We look for a crystal among 13 crystals of two elements whose maximum zone-centre phonon frequency without LO shift is 322.07 cm⁻¹, within 30.00 cm⁻¹. The maximum zone-centre phonon frequency without LO shift is calculated with PBEsol, using VASP 6.6.1, for one candidate after the other. Here are the candidates with their mean atomic mass, which is known in advance.

| candidate | mean atomic mass (u) |
|---|---|
| GaP (R-3m) | 50 |
| Co3S4 (Fd-3m) | 44 |
| Nb2O5 (I4/mmm) | 38 |
| ZnNi (CsCl type) | 62 |
| HfSe2 (rutile) | 112 |
| PtPb (P6/mmm) | 201 |
| AgPt (R-3m) | 151 |
| CrB (I4_1/amd) | 31 |
| MgS3 (P-42_1m) | 30 |
| NaSn3 (Cu3Au type) | 95 |
| Mg3Zn (Cu3Au type) | 35 |
| Al5Pd (I4/mcm) | 40 |
| LiIn (CsCl type) | 61 |

For crystals of two elements, a higher mean atomic mass has mostly gone together with a lower maximum zone-centre phonon frequency without LO shift in earlier results, and this helps us decide which candidate to try.

We begin with GaP. Its maximum zone-centre phonon frequency without LO shift comes out as 458.80 cm⁻¹.

The value lies above the target. We therefore choose a crystal with a higher mean atomic mass, namely ZnNi (62 u), which gives 251.47 cm⁻¹.

Drawing a straight line through the previous two points, the target should be near a mean atomic mass of 58 u. The nearest remaining candidate is LiIn, at 61 u, which gives 302.67 cm⁻¹.

That is close enough to 322.07 cm⁻¹, and the search among the crystals is complete.